Finding a suitable minimum direct gap among crystals of four elements

The question was which of 11 crystals of four elements would reach a minimum direct gap of 1.2 eV, to within 0.1 eV. To answer it, the minimum direct gap was calculated for one candidate after another with PBE+D3, using Quantum ESPRESSO 7.5. The crystal structures used here had been relaxed beforehand with PBEsol. The known mean atomic mass of the candidates is listed in the next table.

<table>
<tr><th>candidate</th><th>mean atomic mass (u)</th></tr>
<tr><td>Cd6TeSe3S2 (P31m)</td><td>92</td></tr>
<tr><td>K2InAgF6 (Fm-3m)</td><td>41</td></tr>
<tr><td>CsLi2CuO2 (I4/mmm)</td><td>40</td></tr>
<tr><td>AlB2Sb2As (P3m1)</td><td>61</td></tr>
<tr><td>Zn3Be2Se2S3 (R3m)</td><td>47</td></tr>
<tr><td>AlInCu2O4 (P-3m1)</td><td>42</td></tr>
<tr><td>Mg3Zn5SeS7 (P3m1)</td><td>44</td></tr>
<tr><td>KLi2CuO2 (I4mm)</td><td>25</td></tr>
<tr><td>NaLi2CuO2 (I4mm)</td><td>22</td></tr>
<tr><td>AlInAsP (P3m1)</td><td>62</td></tr>
<tr><td>CdHgPBr (Pmm2)</td><td>106</td></tr>
</table>

Among crystals of four elements, a higher mean atomic mass had mostly come with a smaller minimum direct gap in earlier results, so this trend was followed when picking candidates.

I started with AlInCu2O4, which gave 1.4 eV. To bring the value down, a candidate with a higher mean atomic mass was needed. The choice was Mg3Zn5SeS7, at 44 u, and its result was 1.8 eV. Contrary to the rule of thumb, the result for Mg3Zn5SeS7 was further from the target. So the mean atomic mass was not all that counted, and I carried on with the search. To bring the value down, a candidate with a higher mean atomic mass was needed. The choice was AlInAsP, at 62 u, and its result was 0.8 eV. A linear estimate based on the last two results gave a mean atomic mass of about 55 u. The closest remaining candidate, AlB2Sb2As at 61 u, gave 1.3 eV. The result was within the tolerance, so this crystal was the one looked for.